The task is to find, among 9 crystals that contain barium, one with a maximum zone-centre phonon frequency without LO shift of 144.1 cm⁻¹ within 10.0 cm⁻¹. Candidates are calculated one by one with SevenNet-0 in SevenNet. Each candidate's volume per atom, as found in earlier calculations, appears in the table below.

| candidate | structure | volume per atom (Å³) |
|---|---|---|
| BaCaZrTiO6 | P4mm | 14.4 |
| BaNaTa2O6 | P4/mmm | 13.4 |
| BaZrTiSnO6 | P4mm | 14.6 |
| Ba2SrZr3O9 | Pmm2 | 15.2 |
| BaSrZr2O6 | R3m | 15.2 |
| BaHfAl6Ni4 | P6/mmm | 16.3 |
| KBaI2Br | P4/mmm | 55.1 |
| BaSrIn2O5 | Cc | 16.9 |
| BaZrNbSnO6 | P4mm | 14.7 |

Earlier results for crystals that contain barium show that those with a larger volume per atom mostly have a lower maximum zone-centre phonon frequency without LO shift. This guides the choice among the candidates.

1. The first candidate is BaSrIn2O5, with a maximum zone-centre phonon frequency without LO shift of 601.1 cm⁻¹.
2. Too high, so the search moves to a larger volume per atom. The choice is KBaI2Br, with 55.1 Å³, which gives 145.7 cm⁻¹.

Its result meets the target of 144.1 cm⁻¹ within the tolerance, and the search among the crystals ends.